Using the unnamed code with PBEsol, several runs were made to find the biaxial strain in the (111) plane at which ScAl3 (Cu3Au type) has an electron mean free path at 300 K of 19.0 nm, allowing a difference of 0.2 nm. Only a fixed set of settings is available for the runs, namely 0, +0.8, +1.6 and +2.4 %.

The search starts at 0 %, where the result is 22.2 nm. Since the first result was too high and it came from the setting at the very end of the range, the search had to move in the only direction left. This led to +0.8 %, which gave 20.9 nm. A linear estimate from the last two runs gives about +1.97 %. The next run is therefore made at +1.6 %, the nearest available setting, and gives 19.1 nm. This is within the tolerance of the target, so the search ends here.